To determine at which pressure the mean nearest-neighbour distance of CdCoB2 (Amm2) comes to 1.985 Å (within 0.001 Å), we performed a series of LDA calculations with CP2K. Runs can be carried out only at 0, 2.5, 5 and 7.5 GPa, with no intermediate settings.

The search starts at 0 GPa with a result of 1.996 Å. With the current value too high, the choice of the next setting follows from the fact that pressure usually brings the atoms closer together. Accordingly, 2.5 GPa is calculated next and yields 1.991 Å. The linear estimate based on the last two runs is about 5.5 GPa, and the closest setting that can be used, 5 GPa, gives 1.985 Å. The value is within the tolerance, which ends the search.

All runs described above are summarised below, listed in the sequence in which they were performed.

| pressure (GPa) | mean nearest-neighbour distance (Å) |
|---|---|
| 0 | 1.996 |
| 2.5 | 1.991 |
| 5 | 1.985 |